## Finding the biaxial strain in the (001) plane that gives Mg3MnO4 (Pm-3m) the wanted density

Goal: find the biaxial strain in the (001) plane at which the density of Mg3MnO4 (Pm-3m) reaches 4.215 g/cm³, within 0.010 g/cm³. Calculations with PBEsol in VASP 6.6.1 answer this. Runs are possible only at -2, -1, 0, +1 and +2 %.

The first run, at +2 %, gives 4.016 g/cm³. Next run: +1 %, chosen because the value is too low and stretching a crystal usually lowers its density. It gives 4.065 g/cm³.

Following a straight line through the last two runs, about −2.1 % should hit the target. At −2 %, the nearest setting available, the result is 4.212 g/cm³. Target reached within the tolerance after three runs, so no further runs are needed.